Matching a set formation energy within a group of crystals that contain aluminium

This search covers 11 crystals that contain aluminium. The goal is a formation energy of -0.814 eV/atom, within 0.030 eV/atom. Candidates are calculated one at a time with PBE in VASP. We start from known values. The table shows the mean nearest-neighbour distance of each candidate, taken from earlier calculations.

```
candidate      structure  mean nearest-neighbour distance (Å)
TiAl8Co4NiPt2       Imm2                               2.4960
YAl3Ga2N6             Cm                               1.9428
Al2O3               R-3m                               1.6862
AlIn2As3            P3m1                               2.5741
YScAlInN4             Pm                               2.1087
ZnAl2Se4            Ama2                               2.4128
AlGaIn2Sb2As2         Pm                               2.6050
AlGaBi2             P3m1                               2.7859
Al2AsP              Pmmm                               2.5470
AlGa7N8             P3m1                               1.9459
Sc2Al3InN6            Cm                               2.0975
```

Earlier data on crystals that contain aluminium help here. In these, the formation energy is mostly higher where the mean nearest-neighbour distance is larger. This tells us which candidate to try.

TiAl8Co4NiPt2 is calculated first. Its formation energy is -0.620 eV/atom. We are above the target. Next is ZnAl2Se4, with a smaller mean nearest-neighbour distance of 2.4128 Å. Its result is -0.814 eV/atom. The result is close enough to the target. This crystal is the answer.